We want the Fermi velocity of Sb (Pm-3m) to be 16.674 ×10⁵ m/s, within 0.030 ×10⁵ m/s. The question is which pressure gives this. Calculations with r2SCAN in GPAW answer it. The allowed settings are 0, 1.5, 3, 4.5 and 6 GPa. We cannot run a calculation at any other setting.

We start at 3 GPa. The result is 16.420 ×10⁵ m/s. Too low. With one point we cannot tell which way to move. So we try 0 GPa. The result is 16.101 ×10⁵ m/s.

By a linear estimate, the target is reached at about 5.4 GPa. We take 6 GPa, the nearest setting. The run gives 16.667 ×10⁵ m/s. The target of 16.674 ×10⁵ m/s is reached within the tolerance. The search ends after three runs.